Among 12 crystals that contain tin, we look for one whose effective hole mass comes to 0.69 mₑ, allowing 0.07 mₑ either way. We calculate the effective hole mass with r2SCAN in the unnamed code, one crystal at a time. Before we begin, it helps to look at the minimum direct gap of each candidate. The values come from earlier calculations and are shown below.

| candidate | minimum direct gap (eV) |
|---|---|
| GaAgSnS4 (I-4) | 2.0 |
| ZnAg2SnS4 (Pmn2_1) | 0.8 |
| HfTiSiSnO8 (I-4m2) | 3.2 |
| Si2SnO6 (C222) | 4.0 |
| Zn2GeSnAs4 (I-4) | 0.5 |
| Si5SnN8 (Pm) | 3.7 |
| ZrSnO3 (P4mm) | 2.4 |
| BeAu2SnS4 (I-4) | 0.3 |
| SrLi2SnS4 (I-42m) | 3.0 |
| SiGeSnN4 (Cm) | 1.6 |
| Hf3SnO8 (Immm) | 3.4 |
| SiSn2PbO8 (Cmmm) | 0.9 |

Among crystals that contain tin, a larger minimum direct gap mostly goes together with a larger effective hole mass, as earlier results show. This gives us a useful hint for choosing the next candidate.

1. To begin, we calculate BeAu2SnS4 and obtain an effective hole mass of 0.25 mₑ.
2. Too low. So the next pick has a larger minimum direct gap. ZnAg2SnS4, with 0.8 eV, gives 0.44 mₑ.
3. Joining the last two results with a straight line points to a minimum direct gap near 1.5 eV. We choose SiGeSnN4, whose minimum direct gap of 1.6 eV is closest, and get 0.66 mₑ.

Because this result is within the tolerance, this crystal is the one we were looking for.